The task is to find, among 13 crystals of two elements, one with a minimum direct gap of 0.69 eV to within 0.10 eV. I run LDA in Quantum ESPRESSO for one candidate after another. Before these calculations, I relaxed the crystal structures with r2SCAN+D3(BJ).

The mean atomic mass of all candidates is known beforehand. It is given in the following table.

| candidate | mean atomic mass (u) |
|---|---|
| GeBr4 (P-43m) | 78 |
| TeI2 (rutile) | 127 |
| ZnSe (P4/nmm) | 72 |
| InTe (P6_3/mmc) | 121 |
| WSe2 (P6_3/mmc) | 114 |
| ZrF4 (Ccce) | 33 |
| ZrS3 (P2_1/m) | 47 |
| GaS (P6_3/mmc) | 51 |
| SI2 (rutile) | 95 |
| AlSe (C2/m) | 53 |
| ScCl3 (R-3) | 38 |
| RuSe2 (Pa-3) | 86 |
| SiH (P-3m1) | 15 |

The choice follows what earlier results show for crystals of two elements, namely that the minimum direct gap tends to fall as the mean atomic mass rises. First I calculate ZnSe and get 1.47 eV. That is too high, so I take a crystal with a higher mean atomic mass next: SI2, whose mean atomic mass is 95 u. It gives 0.93 eV. A straight line through the last two results puts the target at a mean atomic mass of about 105 u. Of the candidates left, WSe2 comes nearest, with 114 u, and it gives 1.47 eV. The result for WSe2 moved away from the target, against the rule of thumb, so the mean atomic mass is not all that counts. I continue the search. Being above the target, this points to a higher mean atomic mass, so we try TeI2 at 127 u. It yields 0.69 eV. That matches the target of 0.69 eV within the tolerance, and I stop after four runs.